**NbCl3O (P4_2/mnm): the pressure needed for a target density**

The aim is the pressure at which the density of NbCl3O (P4_2/mnm) comes to 3.523 g/cm³, within 0.020 g/cm³. The runs use r2SCAN+D3(BJ) in VASP 6.6.1. No setting other than 0, 1.5, 3 and 4.5 GPa can be run.

The search starts at 0 GPa, which gives 3.161 g/cm³. It is known that pressure raises the density. The value so far is too low, so the search continues with 1.5 GPa, which yields 3.383 g/cm³. The linear estimate from the last two runs is about 2.4 GPa. The closest setting available is 3 GPa, which gives 3.535 g/cm³. This is within the tolerance, so the search ends.